## The shear modulus of crystals that contain oxygen and a search for a target value

We have 15 crystals that contain oxygen to choose from. We want one with a shear modulus of 24 GPa, give or take 2 GPa. Each candidate is calculated in turn with MACE-MPA-0+D3(BJ) in MACE 0.3.16.

Earlier calculations give the volume per atom of each candidate. Here they are.

```
candidate             structure  volume per atom (Å³)
Hf2SiSnO8                 I-4m2                  12.1
ZnAl4CdO8                 F-43m                  10.1
MgTiO3         cubic perovskite                  11.2
As4S3O3                      C2                  20.6
La2CdSnO6                P2_1/c                  14.3
ScAlCu2O4                  C2/m                  11.4
HfGeN2O                      Cm                  15.4
Mg3CdO4                   P-43m                  12.9
Ga2CdO4                  spinel                  11.6
Zr3GeO8                    Cmmm                  12.2
LaYI2O2                    Imma                  24.7
Sr6SnPbO2                P4/mmm                  26.7
Ba6Na2TaBiO12               R-3                  17.1
AsP2H5O10                   P-1                   9.9
Al4As3PO16                  I-4                  16.2
```

Earlier results give us a rule of thumb for crystals that contain oxygen. When the volume per atom is larger, the shear modulus is mostly lower. This guides which candidate we try. We start with Ba6Na2TaBiO12. The result is 40 GPa. That is too high. So next we pick a crystal with a larger volume per atom: LaYI2O2, at 24.7 Å³. It gives 25 GPa. The search is over after two runs: this crystal is the one we were looking for.